# Minimum direct gap of WSeS (P-3m1) as a function of number of layers

Runs with LDA in GPAW are used to find the number of layers at which WSeS (P-3m1) reaches a minimum direct gap of 1.887 eV. A deviation of up to 0.005 eV is accepted. Runs are possible only at 1, 2, 3 and 4 layers.

The first run, at 2 layers, gives 1.855 eV. The value is below the target. The direction is not yet known, so a second run follows at 1 layer. It gives 1.889 eV. This falls within the tolerance of the target value, 1.887 eV. The search ends after two runs.